Target: a minimum optical phonon frequency of 90.49 cm⁻¹ for AlIn (P4/mmm), to within 0.70 cm⁻¹. Variable: strain along [001] under uniaxial stress. Calculations: PBE, GPAW 26.7.0. Calculations are available only at 0, +1.5, +3 and +4.5 %.

Starting at 0 %, the value obtained is 100.34 cm⁻¹. Run 1 was placed at a boundary setting and returned a value above the target. All remaining candidates lie on one side of it. The next run, at +3 %, returned 90.96 cm⁻¹. This meets the target within the tolerance. No further runs were made.